# Matching a desired band gap within a set of films with (010) faces that contain nitrogen

To find a crystal among 9 films with (010) faces that contain nitrogen whose band gap is 1.380 eV, within 0.060 eV, we run PBE calculations in Quantum ESPRESSO for one candidate at a time. Earlier calculations give the mean nearest-neighbour distance for every candidate, as listed in the following table.

| candidate | crystal structure | film | mean nearest-neighbour distance (Å) |
|---|---|---|---|
| Zr2HfTiN2(010) | Amm2 | 11.5 Å | 2.1739 |
| SiGeN2O(010) | Cc | 5.7 Å | 1.6833 |
| HfGeN2O(010) | Cc | 9.3 Å | 1.8273 |
| ZnGeN2(010) | Pna2_1 | 6.5 Å | 1.8599 |
| VBiN2F2(010) | Cmmm | 3.8 Å | 1.9925 |
| HfTi2CN2(010) | Immm | 8.9 Å | 2.1187 |
| Si2GeN4(010) | P2_1/m | 6.0 Å | 1.6984 |
| TaNbCN(010) | Cm | 7.5 Å | 2.1380 |
| ZrHf4N5(010) | Immm | 9.1 Å | 2.2012 |

The choice is guided by a trend seen in earlier results for films with (010) faces that contain nitrogen: a larger mean nearest-neighbour distance mostly comes with a smaller band gap. We begin with TaNbCN(010), which gives 0.000 eV. The value lies below the target, so the next candidate should have a smaller mean nearest-neighbour distance. We choose ZnGeN2(010) (1.8599 Å) and obtain 1.536 eV. Being above the target, this points to a larger mean nearest-neighbour distance, so we try VBiN2F2(010) at 1.9925 Å. It yields 0.000 eV. A search of this kind can end without a result, and this one did. The rule that steered the search, together with the values already obtained, places the wanted mean nearest-neighbour distance between 1.8599 Å and 1.9925 Å. None of the remaining candidates lies in that interval, and the closest result, 1.536 eV, belonged to ZnGeN2(010).